The aim is to find the pressure at which LaVO4 (I4_1/amd) attains a mean nearest-neighbour distance of 1.838 Å (tolerance 0.001 Å). Calculations with r2SCAN in the unnamed plane-wave code are used to answer this. The admissible settings are limited to 0, 1.5, 3 and 4.5 GPa.

The search begins at 3 GPa, which gives 1.828 Å.

At this stage the result is too low. It is known that pressure usually brings the atoms closer together. The search therefore moves to 0 GPa, where the value is 1.838 Å. This lies within the tolerance, and the search ends here.